## Density of InSn5 (F222) as a function of biaxial strain in the (001) plane

For InSn5 (F222), the density should be 6.926 g/cm³, within 0.020 g/cm³. Which biaxial strain in the (001) plane gives this? PBE calculations in VASP 6.6.1 are used to find out. We can run the calculation at -2, -1, 0, +1 and +2 % only.

At -1 %, the first run gives 6.998 g/cm³. At this point the value is too high. The next setting follows from a known fact: stretching a crystal usually lowers its density. So we take +1 %. This gives 6.839 g/cm³. The last two runs give a straight line. It reaches the target at about -0.1 %. We run at 0 %, the nearest setting, and get 6.917 g/cm³. That is close enough. The search took three runs.